Sought is the biaxial strain in the (110) plane at which ZrO2 (P4_2/nmc) has a minimum optical phonon frequency of 128.3 cm⁻¹, within 3.0 cm⁻¹. Calculations with PBE in Quantum ESPRESSO are used. Results can be obtained at -3.6, -2.4, -1.2 and 0 % and at no intermediate or additional settings.

The calculation at 0 % yields 75.1 cm⁻¹. With the end of the range already tried and found too low, the remaining settings all lay on one side. Of these, -1.2 % was chosen next. It gave 93.7 cm⁻¹. A linear estimate from the last two runs puts the target near -3.4 %. At -3.6 %, the closest setting available, 126.6 cm⁻¹ is obtained. This result lies within the tolerance of the target value, so no further runs were made.